**Which biaxial strain in the (010) plane gives Nb3V2CN4 (Amm2) the volume per atom I wanted**

I searched for the biaxial strain in the (010) plane at which the volume per atom of Nb3V2CN4 (Amm2) comes to 10.08 Å³, with a tolerance of 0.03 Å³, running PBEsol in VASP 6.6.1. The only settings I can do runs at are 0, +1.5, +3 and +4.5 %.

My first run was at 0 %, which gives 9.89 Å³. The result so far is too low, and stretching a crystal usually gives it more volume. That points to +1.5 %, and the run there gave 10.09 Å³.

Since this is within the tolerance, I ended the search here. Between the runs, an interpolation puts exactly 10.08 Å³ at about +1.43 %.